The search determines the biaxial strain in the (100) plane at which the density of Pt2PbTeS2 (P-4m2) reaches 8.703 g/cm³ to within 0.020 g/cm³, using PBE calculations in VASP 6.6.1. The runs are restricted to -0.8, 0, +0.8 and +1.6 %.

At +1.6 % the result is 8.487 g/cm³. The result is too low, and because stretching a crystal usually lowers its density, the correction points toward 0 %. The run there gives 8.698 g/cm³. The target of 8.703 g/cm³ is thus met within the tolerance.